The aim here is to find the biaxial strain in the (001) plane at which the minimum direct gap of Si2GeSnO8 (Pm) reaches 4.33 eV, within 0.03 eV. This is done with calculations using HSE06@PBE in GPAW. Before these calculations, the crystal structures were relaxed with PBEsol, which is another method. Calculations can only be carried out at the following settings: -2, -1, 0, +1 and +2 %.

The value at 0 %, the first setting tried, is 4.20 eV. This is lower than the target. To see which direction helps, a second run is made at +1 %, with a result of 4.08 eV. A linear estimate from the last two runs gives about -1.1 %. The next run is therefore made at -1 %, the nearest available setting, and gives 4.34 eV. Since this lies within the tolerance, no further runs are needed.